**Searching crystals of space group Cm for a wanted formation energy**

The question was which of 13 crystals of space group Cm had a formation energy of -0.6314 eV/atom, within 0.0700 eV/atom. We calculated the formation energy one candidate at a time, with PBE in CP2K.

The mean nearest-neighbour distance of every candidate was already known from earlier calculations. Here they are.

```
candidate     mean nearest-neighbour distance (Å)
MgZnGe2O6                                   1.830
ZrCu                                        2.656
Al3Ga3Sb2As4                                2.522
TaNbBi2                                     2.900
Y3Sc2InN6                                   2.313
NbAsP                                       2.548
CuAgGeSe3                                   2.461
Al5CoAg                                     2.564
VW2CN2                                      2.137
AlGa2Sb3                                    2.698
Hf2TiPb3O9                                  2.092
NbAsI                                       2.637
AlGa3In2P6                                  2.414
```

We relied on a trend seen in crystals of space group Cm. Where the mean nearest-neighbour distance was larger, the formation energy was mostly higher too. The next candidate was picked on that basis.

We started with NbAsI. It gave -0.2392 eV/atom. Too high. The next candidate needed a smaller mean nearest-neighbour distance. Al3Ga3Sb2As4 had 2.522 Å and gave -0.3303 eV/atom. A linear estimate placed the target at a mean nearest-neighbour distance of about 2.142 Å. Among the remaining crystals, VW2CN2 was closest at 2.137 Å. It came out at -0.6028 eV/atom. That result lay within the tolerance. This was the crystal looked for, found after three runs.